We ask at which thickness of a film with (11-20) faces the electron affinity of CdCN2 (R-3m) reaches 2.747 eV, within 0.005 eV, and answer with GAM calculations in VASP 6.6.1. A relaxation with HSE06 precedes these calculations and fixes the structures. Runs are available at 5.3, 8.8, 12.3 and 15.9 Å and at no other setting.

A first calculation at 5.3 Å gives 2.797 eV. With the first run at an end setting already too high, the search continues in the one direction left open. It tries 8.8 Å and obtains 2.750 eV. That meets the target of 2.747 eV within the tolerance, and the search stops after two runs.